# Finding the biaxial strain in the (0001) plane at which Al3In5P4N4 (P3m1) reaches a target density

For Al3In5P4N4 (P3m1), the biaxial strain in the (0001) plane is varied until the density comes to 4.75 g/cm³, within 0.01 g/cm³. The calculations use PET-OMAD-S+D3(BJ) in UPET. The available settings are 0, +1, +2 and +3 %, and runs at any other setting are not possible.

The first run, at 0 %, gives 4.86 g/cm³.

Because stretching a crystal usually lowers its density, a value that is too high calls for a move toward +1 %. That run gives 4.81 g/cm³.

A straight line through the last two runs reaches the target at about +2.2 %. The nearest available setting is +2 %, which gives 4.75 g/cm³.

This is within the tolerance, and the search ends after three runs.